We searched among 13 crystals of space group Fm-3m for one with an elastic constant C12 of 36 GPa, within 4 GPa, calculating the elastic constant C12 with PET-OMat-S in UPET 0.3.1 for one candidate at a time. The table below lists the volume per atom of each candidate, as known from earlier calculations.

```
candidate  volume per atom (Å³)
Sr2FeSeO6                  12.2
Cu7Pd                      12.3
Ba2SbAsS6                  25.0
ZrNiF6                     16.5
Rb2KScF6                   19.3
Sr2FeSO6                   11.3
RbKCu2F6                   13.9
CoPt7                      15.2
Li3Bi                      19.0
SrCaRu2O6                  12.3
VAu7                       17.7
Al7Pt                      15.6
HfVF6                      17.5
```

Earlier results for crystals of space group Fm-3m show that those with a larger volume per atom mostly have a lower elastic constant C12, and this trend guided the choice among the candidates. The search started with SrCaRu2O6, whose elastic constant C12 comes out as 110 GPa. As the value lies above the target, the search continued with HfVF6, which has a larger volume per atom of 17.5 Å³ and gives 10 GPa. A straight line through the last two results puts the target at a volume per atom of about 16.1 Å³. Of those left, ZrNiF6 comes nearest (16.5 Å³), and it gives 29 GPa. Going by a linear estimate through the last two results, the target lies at a volume per atom near 16.1 Å³. Among the remaining crystals, Al7Pt is closest with 15.6 Å³, and it gives 48 GPa. Taken together with the rule that guided the search, the results so far place the desired crystal at a volume per atom between 15.6 Å³ and 16.5 Å³. None of the candidates that remain untried falls within this interval, so the search ends here without a match. The closest value obtained was that of ZrNiF6, at 29 GPa.